Out of 14 crystals that contain aluminium, the search looks for one with a density of 4.17 g/cm³ ± 0.20 g/cm³. Each candidate is calculated in turn with PBEsol+D3(BJ) in GPAW 26.7.0.

The mean atomic mass of each candidate is already known and is listed below.

| candidate | structure | mean atomic mass (u) |
|---|---|---|
| AlNi | CsCl type | 42.84 |
| AlRh | CsCl type | 64.95 |
| Al3Cu2 | P-3m1 | 41.61 |
| TiAl | CsCl type | 37.42 |
| AlIr | CsCl type | 109.60 |
| TiAl3 | Cu3Au type | 32.20 |
| MgAl2Ge2 | P-3m1 | 44.71 |
| AlCu | CsCl type | 45.26 |
| Al2Cu | P4/mmm | 39.17 |
| Ti3Al | Fm-3m | 42.65 |
| AlNi3 | Fm-3m | 50.77 |
| AlCu3 | Fm-3m | 54.41 |
| TiAl3 | Pmm2 | 32.20 |
| ScAl3 | Cu3Au type | 31.48 |

For crystals that contain aluminium, earlier results indicate that mean atomic mass and density mostly rise together. Candidates with a higher mean atomic mass are therefore expected to have a higher density.

Ti3Al is taken first. Its density comes out as 4.59 g/cm³.

As the result exceeds the target, the next candidate should have a lower mean atomic mass. Al2Cu, with 39.17 u, yields 4.23 g/cm³.

The result is close enough to 4.17 g/cm³, so this is the crystal that was looked for. The search took two runs.